The question is which biaxial strain in the (110) plane brings the in-plane stress of AlCuS2 (I-42d) to -4.728 GPa, within 0.400 GPa. Each run uses PET-OMAD-S in UPET. Runs can be made at -3, -1.5, +1.5 and +3 % and at no other settings.

Starting at +1.5 % gives 2.218 GPa. It is known that more stretching needs more tensile stress. With the current value too high, the next setting is -3 %, giving -4.481 GPa. That meets the target of -4.728 GPa within tolerance. The search stops here, after two runs.